Among 14 crystals that contain aluminium, we want one with a Young's modulus of 82.34 GPa, give or take 7.00 GPa. The calculations use SevenNet-l3i5 in SevenNet 0.13.0 and treat one candidate per run.

Earlier calculations have already provided the formation energy of these candidates. They are listed here.

| candidate | structure | formation energy (eV/atom) |
|---|---|---|
| Al3GaO6 | R3 | −2.7129 |
| Ti4AlW2Sn | R-3m | −0.2001 |
| Al3BSb3As | R3m | −0.0129 |
| YAlGa | Cmcm | −0.5758 |
| AlCuAg2 | Pmm2 | −0.0636 |
| Al2RhRu | Pm | −0.9356 |
| AlGaIn4As6 | Cm | −0.2977 |
| Al2Pt9Ge | P-3m1 | −0.5617 |
| AlIn2B2P5 | Cm | −0.1836 |
| YScAl2O6 | P2_1/c | −3.0872 |
| EuAl9CoPd | P-6m2 | −0.4416 |
| Li2Al3AgO6 | C2/m | −2.3434 |
| Zr6AlSb | C2/m | −0.3501 |
| ScAl5N6 | R3 | −1.4633 |

Among crystals that contain aluminium, a higher formation energy has mostly gone with a lower Young's modulus in earlier results, and the search uses this to choose the next candidate.

First up is Al3GaO6, with a result of 308.81 GPa. The result is above the target. We move to a crystal with a higher formation energy, Al3BSb3As at −0.0129 eV/atom, and obtain 66.64 GPa. From a straight line through the last two points, the target should lie near a formation energy of −0.1879 eV/atom. Among the remaining candidates, AlIn2B2P5 (−0.1836 eV/atom) is closest, and it yields 84.55 GPa. Its result is within the tolerance, so the search stops here with this crystal as the answer.